The task is to identify, among 10 crystals that contain silver, a crystal whose Fermi velocity equals 13.3 ×10⁵ m/s within 0.4 ×10⁵ m/s. Calculations are performed with WC in GPAW 26.7.0 for one candidate at a time. As a preliminary step, the crystal structures had been relaxed with PBEsol, and these structures were then used unchanged. The following table lists the mean atomic mass of each candidate, which is already known.

```
candidate          mean atomic mass (u)
LiAg3 (I4/mmm)                       83
CuAgPd2 (Heusler)                    96
Zn2AgAu (Heusler)                   109
CuAgRu (I4mm)                        91
AlCoAg2 (P4/mmm)                     75
Ag3Au (P4/mmm)                      130
AgF (rock salt)                      63
InAgAu2 (F-43m)                     154
CuAgAu2 (Heusler)                   141
VAgSeO (Pmm2)                        63
```

Earlier results for crystals that contain silver show that those with a higher mean atomic mass mostly also have a higher Fermi velocity, and this guides the choice of the next candidate. We begin with AlCoAg2, and the calculation gives 3.1 ×10⁵ m/s. Since the result lies below the target, we turn to a crystal with a higher mean atomic mass, namely CuAgAu2 at 141 u. It gives 12.5 ×10⁵ m/s. From the last two results on a straight line, the target lies at about 147 u in mean atomic mass. The run on InAgAu2 (154 u) gives 13.2 ×10⁵ m/s. With this value inside the tolerance, the crystal sought has been found, and the search ends after three runs.